# Effect of strain along [0001] under uniaxial stress on the band gap of WSe2 (P6_3/mmc)

The question is at which strain along [0001] under uniaxial stress the band gap of WSe2 (P6_3/mmc) reaches 1.047 eV, within 0.010 eV. We answer it with G0W0@PBE calculations in VASP. Keep in mind that the geometries come from an earlier relaxation with PBE+D3(BJ). For this question, the choice is limited to -4.5, -3, -1.5 and 0 %, since those are the only settings at which runs are possible.

At −4.5 %, the result is 0.963 eV. Starting from an extreme setting, the first result was too low. Settings on that side are exhausted by definition, so we move inward to −3 %. The result there is 1.047 eV. That meets the target within the tolerance, which ends the search after two runs.